Target mean nearest-neighbour distance for VPt3 (Cu3Au type): search over biaxial strain in the (111) plane

Using LAMMPS with MEAM, we vary the biaxial strain in the (111) plane for VPt3 (Cu3Au type) until its mean nearest-neighbour distance comes to 2.705 Å, within 0.002 Å. The setting can take the values -1.5, -1, -0.5 and 0 %, and runs at intermediate settings are not possible.

The search begins at 0 %, which gives 2.733 Å. The current result is too high, and stretching a crystal usually moves its atoms apart. The search accordingly continues with -0.5 % and obtains 2.719 Å.

A straight line through the last two runs reaches the target at about -1.00 %. The nearest available setting is -1 %, which gives 2.705 Å. With this, the target is met and the search is complete.